The search looks among 10 crystals that contain zinc for one with a volume per atom of 30.452 Å³, within 0.600 Å³. Each candidate is calculated in turn with PBE+D3(BJ) in VASP 6.6.1. The mean atomic mass of each candidate is already known. It is listed below.

<table>
<tr><th>candidate</th><th>structure</th><th>mean atomic mass (u)</th></tr>
<tr><td>Zn2PF</td><td>P-6m2</td><td>45.2</td></tr>
<tr><td>ZnSnS3</td><td>P3m1</td><td>56.1</td></tr>
<tr><td>Zn2SiGeN4</td><td>Pc</td><td>35.9</td></tr>
<tr><td>Zn4SiGe2SnN8</td><td>P1</td><td>41.6</td></tr>
<tr><td>ZnCl2</td><td>Ibam</td><td>45.4</td></tr>
<tr><td>ZnCu2Cl6</td><td>C2/m</td><td>45.0</td></tr>
<tr><td>MgZnSnO4</td><td>Pmc2_1</td><td>38.9</td></tr>
<tr><td>ZnSe</td><td>zinc blende</td><td>72.2</td></tr>
<tr><td>Na2ZnSiSe4</td><td>P-3m1</td><td>56.9</td></tr>
<tr><td>Zn2BiBr</td><td>P3m1</td><td>104.9</td></tr>
</table>

Earlier results for crystals that contain zinc show that those with a higher mean atomic mass mostly have a larger volume per atom. This trend guided the choice of candidates.

The first calculation, for Zn2PF, gives 16.731 Å³.

This lies below the target. A higher mean atomic mass is needed. ZnSe has 72.2 u and gives 22.688 Å³.

The value is too low. The search moves to a higher mean atomic mass. Zn2BiBr, with 104.9 u, gives 30.522 Å³.

This crystal is therefore the one sought.